Among 13 crystals that contain niobium, we look for a formation energy of −0.763 eV/atom, within 0.060 eV/atom. Calculations with PET-OMAD-S in UPET 0.3.1 test the candidates one after another.

Below is the volume per atom of each candidate, taken from earlier calculations.

```
candidate              volume per atom (Å³)
NbN (zinc blende)                    13.139
NbMoB4 (Immm)                         8.851
Nb3Al2Mo3 (R32)                      15.888
NbPt (CsCl type)                     16.549
HfNb3N4 (P-6m2)                      10.664
TaNb2N3 (P-6m2)                      10.659
Ta10NbV (C2/m)                       17.316
TiNbN2 (C2/m)                         9.929
TaNbTe5 (Pm)                         34.509
NbRhSi (half-Heusler)                16.617
ZrNb3C4 (R-3m)                       11.400
NbAs (WC type)                       17.115
ScNbGa2 (Pmm2)                       17.732
```

We can use a trend here. Earlier results for crystals that contain niobium show that the formation energy is mostly higher where the volume per atom is larger. This points to the next candidate.

1. The search begins with ScNbGa2. It gives −0.306 eV/atom.
2. Too high. We move to a smaller volume per atom and pick ZrNb3C4 (11.400 Å³). The result is −0.732 eV/atom.

The search ends with ZrNb3C4. Its value of −0.732 eV/atom lies within the tolerance. Total: two runs.